The search covers 12 crystals of space group P-3m1, with a minimum direct gap of 3.569 eV, within 0.100 eV, as the aim. One candidate at a time is calculated with rev-vdW-DF2 in VASP. The table below lists the mean nearest-neighbour distance of every candidate, taken from earlier calculations.

```
candidate   mean nearest-neighbour distance (Å)
TiP2O6F2                                  1.564
TiSb2O6F2                                 1.888
Ga2SeS                                    2.416
Ge2Bi2Te5                                 3.034
TiN2O6F2                                  1.416
TiAs2O6F2                                 1.715
HfSn2Se6                                  2.719
Ba2Bi2Se5                                 3.083
MgAl2H8                                   1.642
HC                                        1.115
In2GeBi2S7                                2.684
CdBi4Te7                                  3.089
```

For crystals of space group P-3m1, earlier results show that a larger mean nearest-neighbour distance mostly goes with a smaller minimum direct gap, and this guides the choice.

Starting with TiP2O6F2, the result is 2.332 eV. Since the result is too low, HC is taken next, with its smaller mean nearest-neighbour distance of 1.115 Å. It gives 3.555 eV. The crystal sought is thus found, its value meeting the target of 3.569 eV within the tolerance.